We set out to find which of 14 crystals of space group P-3m1 has a formation energy of -0.4728 eV/atom, within 0.0700 eV/atom, calculating the formation energy with SevenNet-l3i5+D3(BJ) in SevenNet 0.13.0 for one candidate at a time.

The table below gives the mean atomic mass of each candidate, which was known before the search began.

| candidate | mean atomic mass (u) |
|---|---|
| NaLi3C2O6 | 13.65 |
| CeCuSnH | 80.85 |
| AlGa2InO6 | 37.72 |
| ZnB2I8 | 100.20 |
| ScInCu2O4 | 43.86 |
| ScAlCu2O4 | 32.88 |
| CdCl2 | 61.10 |
| Rb2PtGe2 | 102.26 |
| LuScF6 | 41.74 |
| Ga2TeSe | 86.50 |
| Na3LiS4 | 25.52 |
| ScGaCu2O4 | 38.22 |
| Al2Cd2Se5 | 74.85 |
| Mg2SnO4 | 33.05 |

Since earlier work on crystals of space group P-3m1 found that a higher mean atomic mass usually accompanies a higher formation energy, the candidates were chosen with this in mind.

A first calculation, for Al2Cd2Se5, yielded a formation energy of -0.6494 eV/atom. As that fell short of the target, CeCuSnH followed, a crystal with a higher mean atomic mass (80.85 u), and it gave -0.4788 eV/atom. That matches the target of -0.4728 eV/atom, and the search was complete.